## Finding the biaxial strain in the (001) plane that gives WO3 (P4/nmm) the wanted volume per atom

We look for the biaxial strain in the (001) plane that gives WO3 (P4/nmm) a volume per atom of 14.76 Å³, within 0.03 Å³, using PBE calculations in VASP 6.6.1. Runs can only be set up at the following settings: -1.2, 0, +1.2 and +2.4 %.

At 0 %, the first run gives 14.34 Å³. So far the result is too low, and it is known that stretching a crystal usually gives it more volume. The search therefore continues with +1.2 % and obtains 14.52 Å³. The last two runs, joined by a straight line, point to about +2.8 %. At +2.4 %, the nearest setting available, the result is 14.75 Å³. With this, the result is within the tolerance and we stop after three runs.